**Selection of lead-doped crystals by change in volume per atom**

Among 11 lead-doped crystals, one is sought whose change in volume per atom equals 4.52 %, to within 0.20 %. Candidates are calculated one after another with PBEsol, using the unnamed code.

The distances to the site's neighbours of the candidates are known from previous calculations and are given below.

| candidate | crystal structure | defect | mean distance to neighbours (Å) |
|---|---|---|---|
| Ga3In3As5P | R3 | Pb-doped, cell of 48 atoms | 2.7006 |
| MnCo2Sn | Heusler | Pb-doped, cell of 32 atoms | 2.5952 |
| Ba2In2O5 | Ima2 | Pb-doped, cell of 36 atoms | 2.2748 |
| InNi | P6/mmm | Pb-doped, cell of 36 atoms | 2.6211 |
| AlBN2 | Pmc2_1 | Pb-doped, cell of 32 atoms | 2.1773 |
| Ca2Co2O5 | Pbam | Pb-doped, cell of 36 atoms | 2.1846 |
| ZnSe | wurtzite | Pb-doped, cell of 36 atoms | 2.8490 |
| Sc3InN | Pm-3m | Pb-doped, cell of 35 atoms | 3.1402 |
| AlGaIn2O6 | P-6m2 | Pb-doped, cell of 40 atoms | 2.3006 |
| TaVC2 | R-3m | Pb-doped, cell of 28 atoms | 2.3142 |
| GaIn5N6 | P31m | Pb-doped, cell of 36 atoms | 2.2558 |

Earlier results for lead-doped crystals show that those with a larger distance to the site's neighbours mostly have a smaller change in volume per atom, and this tendency guides the choice of candidates.

1. The first calculation concerns Pb-doped InNi and yields a change in volume per atom of 0.41 %.
2. As the result is too low, Pb-doped AlBN2 is chosen next, its distance to the site's neighbours of 2.1773 Å being smaller. It produces 4.48 %.

Accordingly, this is the crystal sought, and no further candidates need to be examined.